**Finding the biaxial strain in the (001) plane that gives Nb2W2Se7S (Pm) a chosen strain normal to the plane**

For Nb2W2Se7S (Pm), the question is which biaxial strain in the (001) plane brings the strain normal to the plane to −0.337 %, within 0.070 %. Runs with PBE+D3(BJ) in VASP settle it. Only a discrete set of settings can be examined here, namely -2, -1, +1 and +2 %.

We begin at −1 % and obtain 0.328 %. The value so far is too high. Since a crystal that is stretched in a plane usually gets thinner across it, the next setting lies on the side that corrects this, and it is +2 %. It gives −0.804 %. By a linear estimate from the two latest runs the target lies at about +0.8 %, so the next run is made at +1 %, the nearest setting available. It gives −0.384 %. This lies within the tolerance of the target, so the search ends after three runs.